The aim is a band gap of 0.96 eV (tolerance 0.01 eV) for ZrCl2 (R3m), to be reached by adjusting the number of layers. All runs are carried out with VASP 6.6.1 at the PBE+rVV10L level. The calculations were performed on structures previously relaxed at the PBE+D3(BJ) level. Runs are limited to the following settings: 1, 2, 3 and 5 layers.

The initial run is carried out at 5 layers and gives 0.76 eV. The first run was made at an extreme of the available settings, and the value obtained was too low. Only the settings on one side therefore remain, and 2 layers is taken next. It gives 0.87 eV. The last step went in the right direction but not far enough, so 1 layer is tried next. It gives 0.96 eV. Agreement with the target within the tolerance is reached, and the search is closed, three runs having been made.

All runs are summarised in the following table, in chronological order.

```
layers  band gap (eV)
5                0.76
2                0.87
1                0.96
```